# Locating a target Debye temperature among crystals that contain barium

Calculations with PBE in the unnamed code, made for one candidate at a time, are to find which of 12 crystals that contain barium has a Debye temperature of 227.4 K, within 10.0 K. Earlier calculations give the mean nearest-neighbour distance of each candidate, as listed below.

| candidate | mean nearest-neighbour distance (Å) |
|---|---|
| Ba2SbPO6 (Fm-3m) | 2.0508 |
| BaTiO3 (cubic perovskite) | 2.1761 |
| BaSrZr2O6 (Pmm2) | 2.2310 |
| Ba2TaAlO6 (Fm-3m) | 2.1649 |
| BaSrHfTiO6 (Pmmm) | 2.1787 |
| BaNbSbO6 (P312) | 2.0937 |
| BaMnBiSb (I4/mmm) | 3.0934 |
| BaF2 (fluorite) | 2.7048 |
| BaMnBiP (I4/mmm) | 2.8895 |
| BaMnBiAs (I4/mmm) | 2.9619 |
| Ba2Hf2S5O (I4/mmm) | 2.5597 |
| BaSrPb2O6 (Cmmm) | 2.2969 |

Since earlier results for crystals that contain barium mostly pair a larger mean nearest-neighbour distance with a lower Debye temperature, the candidates are chosen accordingly.

The first candidate is BaNbSbO6, whose Debye temperature comes out as 341.8 K. Too high a result calls for a larger mean nearest-neighbour distance. The choice falls on BaSrPb2O6, whose mean nearest-neighbour distance is 2.2969 Å, and it gives 339.1 K. Since the value is too high, BaF2 is chosen next for its larger mean nearest-neighbour distance of 2.7048 Å. It yields 272.9 K. By a linear estimate, a mean nearest-neighbour distance of about 2.9852 Å should meet the target. Among the remaining crystals, BaMnBiAs lies nearest with 2.9619 Å. Its result is 212.7 K. A linear estimate from the last two results places the target near a mean nearest-neighbour distance of 2.8991 Å. The closest remaining candidate is BaMnBiP, at 2.8895 Å, which yields 226.9 K. It is thus the crystal that was looked for.